### Biaxial strain in the (001) plane as a handle on the minimum direct gap of CdSe (zinc blende)

Which biaxial strain in the (001) plane gives CdSe (zinc blende) a minimum direct gap of 1.32 eV, within 0.01 eV? Calculations with GLLB-SC in GPAW 26.7.0 will tell us. Before any of these calculations, the crystal structures had been relaxed with PBEsol, which is another method. Here the choice is fixed in advance: a run is possible at 0, +0.8, +1.6 and +2.4 % and at no other setting.

At +2.4 %, the first calculation comes out at 1.26 eV.

Look at where we started: an end of the range, and the value was already too low. Only one direction is left, so we go to +1.6 %, which gives 1.32 eV. Close enough to 1.32 eV, and the search ends after two runs.